# Matching a required minimum direct gap within crystals that contain gallium

The minimum direct gap of 9 crystals that contain gallium is calculated one candidate at a time, with LDA in CP2K 2026.2, until one reaches 2.52 eV within 0.09 eV. Geometries come from a prior relaxation with r2SCAN.

The following table gives the known mean atomic mass of each candidate.

```
candidate   structure  mean atomic mass (u)
ScAl4Ga3N8         Cm                 29.63
GaAgO2           P3m1                 52.40
Al2Ga3Sb5        Imm2                 87.19
Al2Ga3As5        Imm2                 63.77
Al2Ga3P5         Imm2                 41.80
Ga2InP3        Cmc2_1                 57.86
GaBN2            P3m1                 27.14
GaCuO2           R-3m                 41.32
Al2Ga3N5         Imm2                 33.32
```

Within crystals that contain gallium, earlier results show mean atomic mass and minimum direct gap mostly moving in opposite directions, a higher mean atomic mass with a smaller minimum direct gap. This guides the search. The first candidate is GaBN2, with a minimum direct gap of 3.04 eV. The value lies above the target, so GaCuO2 is chosen for its higher mean atomic mass, 41.32 u. It yields 1.70 eV. The last two results, joined by a straight line, suggest a mean atomic mass of about 32.64 u. The nearest candidate still available is Al2Ga3N5 at 33.32 u. It gives 2.51 eV. That is close enough to the target, and this crystal is the one looked for.